## Minimum direct gap across sheets that contain indium: finding a crystal with a set value

The task is to find, among 12 sheets that contain indium, a crystal whose minimum direct gap is 2.47 eV within 0.04 eV. Each candidate is computed in turn with r2SCAN+D3(BJ) in VASP 6.6.1.

Earlier calculations give the following values of mean nearest-neighbour distance for the candidates.

| candidate | form | mean nearest-neighbour distance (Å) |
|---|---|---|
| InSe | 4 layers | 2.67 |
| In2BiSbTe6 | 2 layers | 2.97 |
| InS | single layer | 2.52 |
| In4TeSe2S | single layer | 2.63 |
| In6Se5S | single layer | 2.61 |
| In2Te5 | 2 layers | 2.81 |
| InBr3 | 3 layers | 2.69 |
| In2S3 | 3 layers | 2.57 |
| In6TeSe2S3 | 2 layers | 2.58 |
| Ga5InSe6 | single layer | 2.46 |
| Ga3InSe4 | single layer | 2.48 |
| Ga2In2SeS3 | single layer | 2.39 |

Since earlier results for sheets that contain indium show that a larger mean nearest-neighbour distance mostly comes with a smaller minimum direct gap, the mean nearest-neighbour distance serves as a guide.

For InSe, the first candidate, the result is 1.80 eV. As the value falls short of the target, the next candidate should have a smaller mean nearest-neighbour distance. This is InS, at 2.52 Å, which gives 2.40 eV. Next, a linear estimate gives a mean nearest-neighbour distance of about 2.50 Å, and Ga3InSe4, with 2.48 Å, is the closest candidate left. It gives 2.35 eV. Here the rule of thumb fails: Ga3InSe4 lies further from the target, so more than mean nearest-neighbour distance matters. The search proceeds. To bring the value up, the next candidate has a smaller mean nearest-neighbour distance: Ga5InSe6 (2.46 Å). It returns 2.47 eV. That result matches the target of 2.47 eV, and the search stops after four runs.